A crystal with a Sommerfeld coefficient of 1.3 mJ/(K²·mol of atoms) (tolerance 0.2 mJ/(K²·mol of atoms)) is sought among 11 crystals of space group P-31m. Each candidate is calculated in turn, using PBEsol+DMFT in w2dynamics. The crystal structures had been relaxed beforehand with r2SCAN. The calculations assume a paramagnet at 600 K. Earlier calculations give the maximum instantaneous d-shell moment of all candidates. They are collected in the following table.

```
candidate,max. instantaneous moment of a d shell (μB)
Mo2C,1.75
BaMo2O6,1.66
Ti2N,1.56
Mo2Si,1.76
SrNi2O6,1.26
Nb2C,1.69
Pd2Pt7,0.77
BaRu2O6,1.83
Ti6NO2,1.58
Nb2N,1.68
Co7Ni2,1.66
```

For crystals of space group P-31m, a larger maximum instantaneous d-shell moment has mostly been found together with a smaller Sommerfeld coefficient in earlier results. The next candidate was selected on this basis.

The first candidate is Ti6NO2. Its Sommerfeld coefficient comes out as 2.0 mJ/(K²·mol of atoms). Too high. Next is BaMo2O6, whose maximum instantaneous d-shell moment is larger (1.66 μB). Result: 4.2 mJ/(K²·mol of atoms). The result for BaMo2O6 moved away from the target, against the rule of thumb. The maximum instantaneous d-shell moment is therefore not all that counts. The search is continued. To bring the value down, BaRu2O6 is calculated (maximum instantaneous d-shell moment 1.83 μB, larger): 1.2 mJ/(K²·mol of atoms). This matches the target within the tolerance, and the search ends with this crystal.